We have 9 crystals that contain molybdenum. We want one whose minimum direct gap is 0.778 eV, give or take 0.030 eV. Candidates are calculated one by one with optB86b-vdW in VASP. Below is the mean nearest-neighbour distance for each candidate. These values come from earlier calculations.

| candidate | structure | mean nearest-neighbour distance (Å) |
|---|---|---|
| WMoSe2S2 | P-6m2 | 2.4776 |
| MoSe2 | R3m | 2.5390 |
| WMoTe4 | P-3m1 | 2.7311 |
| W3MoS8 | Imm2 | 2.4126 |
| WMoS4 | P-3m1 | 2.4114 |
| Mo2TeSe3 | P-3m1 | 2.5736 |
| MoS2 | P6_3/mmc | 2.4073 |
| MoTeS | R3m | 2.5275 |
| WMoSe4 | P-3m1 | 2.5402 |

Earlier results for crystals that contain molybdenum show a pattern. Those with a larger mean nearest-neighbour distance mostly have a smaller minimum direct gap. This guides our choice. WMoS4 comes first. Its minimum direct gap is 1.501 eV. The result is above the target. We move to Mo2TeSe3, with a larger mean nearest-neighbour distance of 2.5736 Å. Its result is 0.776 eV. So this crystal is the one sought. We stop here.